Using UPET with PET-OMat-S, we searched for the biaxial strain in the (0001) plane that brought the volume per atom of Ta5V2SiC6 (R3m) to 11.577 Å³, within a tolerance of 0.020 Å³. Only the settings 0, +1, +2 and +3 % were available for the calculations.

We started at 0 % and obtained 11.460 Å³. It is known that stretching a crystal usually gives it more volume. As the current value was too low, +1 % was tried next and yielded 11.587 Å³. With this value within the tolerance, the search ended. Exactly 11.577 Å³ would be reached at about +0.92 %, as estimated by interpolation between the runs.